The goal is a minimum direct gap of 4.9 eV, within 0.3 eV, among 13 crystals of space group Pnma. The candidates are calculated one by one with HSE06@PBE in GPAW. These calculations start from structures that had already been relaxed with r2SCAN.

We already have the mean atomic mass for all candidates, and it is listed here.

| candidate | mean atomic mass (u) |
|---|---|
| CsGeI3 | 117.25 |
| LaAsTe | 113.81 |
| NaMgF3 | 20.86 |
| BaO2 | 56.44 |
| Sr2Ge | 82.62 |
| ZnGeO3 | 37.20 |
| Cs2O | 93.94 |
| BaZrS3 | 64.95 |
| CaH2 | 14.03 |
| SrH2 | 29.88 |
| Al2SiO5 | 20.26 |
| Y2O3 | 45.16 |
| BaH2 | 46.45 |

For crystals of space group Pnma, earlier results suggest that the mean atomic mass and the minimum direct gap mostly move in opposite directions, so those with a higher mean atomic mass tend to have a smaller minimum direct gap. This guides the choice.

A first calculation for BaH2 gives a minimum direct gap of 4.4 eV. Below target. The next choice is ZnGeO3, with a lower mean atomic mass of 37.20 u. Its result is 3.8 eV. For ZnGeO3 the result went away from the target despite its mean atomic mass, a reminder that the rule of thumb is only rough. The search continues. Because the result is too low, we choose NaMgF3 next, whose mean atomic mass of 20.86 u is lower. Its value is 9.4 eV. Fitting a straight line through the two most recent results gives a mean atomic mass of about 33.99 u, and the nearest remaining candidate, SrH2 at 29.88 u, yields 5.0 eV. This crystal therefore fulfils the search, which ends after four runs.